To find a crystal among 12 crystals of space group R-3m whose elastic constant C33 equals 71 GPa within 10 GPa, we calculated the elastic constant C33 candidate by candidate using PET-OMat-S in UPET 0.3.1. The candidates and their volume per atom, taken from earlier calculations, are summarised in the following table.

| candidate | volume per atom (Å³) |
|---|---|
| Al3Co | 14.4 |
| Li4NiRu3O8 | 9.3 |
| Zn4CdFeAu2 | 15.9 |
| Cu6AsP3 | 16.0 |
| HgPb3Se4 | 28.6 |
| NiCuRu2 | 12.8 |
| Nb2W3Mo3 | 16.5 |
| NiIr3Si8 | 15.1 |
| Hf2WMo2C5 | 11.2 |
| CuIr | 13.4 |
| Hg2SeS | 23.1 |
| Sc6InN7 | 11.7 |

Earlier results for crystals of space group R-3m show that those with a larger volume per atom mostly have a lower elastic constant C33, and this trend guided the choice among the candidates.

The first candidate, Al3Co, gives an elastic constant C33 of 201 GPa.

As the value lies above the target, the search continued with Nb2W3Mo3, which has a larger volume per atom of 16.5 Å³ and gives 360 GPa.

The value for Nb2W3Mo3 departs further from the target, against the expected trend, so the volume per atom evidently does not determine the outcome on its own. We nevertheless continued the search. As the value lies above the target, the search continued with HgPb3Se4, which has a larger volume per atom of 28.6 Å³ and gives 66 GPa.

The crystal thus meets the target of 71 GPa within the tolerance and is the one the search was aimed at.